At which strain along the line at right angles to a shortest lattice vector under uniaxial stress does the band gap of CdHgBr4 (single layer) hit 3.228 eV, within 0.004 eV? We find out by running HSE06@PBE calculations in GPAW 26.7.0. All structures used here come from an earlier relaxation with PBE. Keep in mind that the calculations can only be done at 0, +0.8, +1.6 and +3.2 %.

At 0 %, the first result is 3.258 eV. Run one was already at the end of the range, and the value was too high. That leaves one direction to go, so the next run used +0.8 %. Result: 3.237 eV.

That moved toward the target but fell short, so we push on to +1.6 % and get 3.216 eV. Neither +0.8 % nor +1.6 % gets within the tolerance, although the target of 3.228 eV lies between their results. The closer of the two is +0.8 % (3.237 eV). Drawing a straight line between them, the target would be reached at roughly +1.14 %.

The runs described above are gathered in the following table, listed in the order they were run.

```
strain (%)  band gap (eV)
0                   3.258
0.8                 3.237
1.6                 3.216
```